The question addressed is which biaxial strain in the (0001) plane brings the mean nearest-neighbour distance of Mo2Te3Se (P3m1) to 2.6800 Å, within 0.0010 Å. Answers are obtained from rev-vdW-DF2 calculations carried out in VASP. Within this study, a crystal can be evaluated at -1.2, 0, +1.2 and +2.4 % only.

A first calculation is made at 0 % and returns 2.6717 Å.
The result up to this point is too low. Given that stretching a crystal usually moves its atoms apart, the setting +2.4 % is examined next. It gives 2.6888 Å.
A straight line through the last two results reaches the target at about +1.2 %. The nearest available setting, +1.2 %, gives 2.6799 Å.
With this result inside the tolerance, the search is complete after three runs.